Matching a required transverse speed of sound among crystals of space group I4/mmm that contain nitrogen

The search is for a crystal among 11 crystals of space group I4/mmm that contain nitrogen whose transverse speed of sound is 4.502 km/s, within 0.090 km/s. Candidates are calculated one at a time with PBEsol in the unnamed plane-wave code.

From earlier calculations, the mean nearest-neighbour distances of the candidates are as follows.

| candidate | mean nearest-neighbour distance (Å) |
|---|---|
| Zr4CN3 | 2.28 |
| YAl4N5 | 1.98 |
| Ti2MoCN2 | 2.11 |
| Nb2MoCN2 | 2.15 |
| YSc2InN4 | 2.30 |
| Al3InN4 | 2.05 |
| Hf2TiMoN4 | 2.17 |
| Ti4CN3 | 2.10 |
| Hf4CN3 | 2.25 |
| NbMo2N3 | 2.12 |
| ZrHf3N4 | 2.25 |

Previous results for crystals of space group I4/mmm that contain nitrogen show mean nearest-neighbour distance and transverse speed of sound mostly moving in opposite directions, those with a larger mean nearest-neighbour distance having a lower transverse speed of sound. This guides the selection.

First, Ti4CN3 is calculated. Its transverse speed of sound comes out as 6.203 km/s. To bring the value down, a crystal with a larger mean nearest-neighbour distance is needed. YSc2InN4, with 2.30 Å, gives 4.562 km/s. The result agrees with 4.502 km/s within the tolerance, which identifies this crystal as the one sought.